**Finding the biaxial strain in the (001) plane that gives Ir (fcc) the wanted c-axis product of resistivity and mean free path**

Here the target is a c-axis product of resistivity and mean free path of 3.959 ×10⁻¹⁶ Ω m² for Ir (fcc), within 0.040 ×10⁻¹⁶ Ω m², and the quantity we vary is the biaxial strain in the (001) plane. Calculations are done with r2SCAN in the unnamed code. Keep in mind that calculations are available only at -3, -1.5, +1.5 and +3 %, so the answer has to be one of these settings.

The calculation at -3 % comes out at 3.270 ×10⁻¹⁶ Ω m². A value that is too low at an extreme setting leaves only one direction open. Accordingly, -1.5 % was examined next, and it gave 3.480 ×10⁻¹⁶ Ω m².

From the last two runs, a linear estimate gives roughly +1.9 %. The closest available choice is +1.5 %, where we find 3.947 ×10⁻¹⁶ Ω m². This is within the tolerance, so the search stops here.